The question is at which thickness of a film with (101) faces the mean nearest-neighbour distance of Al2Cu (I4/mcm) reaches 2.5127 Å, within 0.0020 Å. This is answered by calculations with PBE in VASP. Only a fixed set of settings can be used for the runs, namely 3.8, 5.7, 7.6 and 9.5 Å.

The initial run was done at 5.7 Å and yields 2.4912 Å. The value is below the target. Since a single run does not show which way to go, a second one was made at 7.6 Å, giving 2.5139 Å. The result is close enough to the target of 2.5127 Å, and two runs were needed in total.